The search determines the thickness of a film with (111) faces at which the ionisation energy of Mg2Sn (antifluorite) reaches 3.46 eV to within 0.02 eV, using r2SCAN calculations in VASP 6.6.1. Values exist only at 3.9, 7.9, 11.8 and 15.7 Å, with no intermediate settings.

The first run, at 3.9 Å, gives 3.79 eV.

A value above the target at the outermost setting leaves settings on one side only. The next, 11.8 Å, yields 3.46 eV. This meets the target within the tolerance and concludes the search.